# Screening crystals that contain tantalum for a chosen formation energy

The search covers 11 crystals that contain tantalum, looking for a formation energy of −0.214 eV/atom within 0.040 eV/atom, and each candidate is calculated individually with r2SCAN+D3(BJ) in VASP.

From earlier calculations, the mean nearest-neighbour distance of each candidate is already known:

```
candidate   structure  mean nearest-neighbour distance (Å)
TaWSe2S2         P3m1                                2.478
TaAsI           P-6m2                                2.686
TaTlSe4         P-6m2                                2.706
TaW3Te5Se3         Pm                                2.640
YTaSe2S4           Pm                                2.376
Ti2TaReS8        P2/m                                2.413
TaMoSn2S8        Pmm2                                2.472
TaMo3Se8         Pmm2                                2.538
HfTaTe2S2        P2/m                                2.594
TaW3S8          P-6m2                                2.420
TaNbS4          P-6m2                                2.469
```

For crystals that contain tantalum, earlier results show that the formation energy is mostly higher where the mean nearest-neighbour distance is larger, so the search follows that trend.

The search begins with YTaSe2S4, for which the formation energy is −1.153 eV/atom.

The value falls short, so the next choice is TaAsI, whose mean nearest-neighbour distance of 2.686 Å is larger. Its result is −0.214 eV/atom.

This is the one we were after, which ends the search after two runs.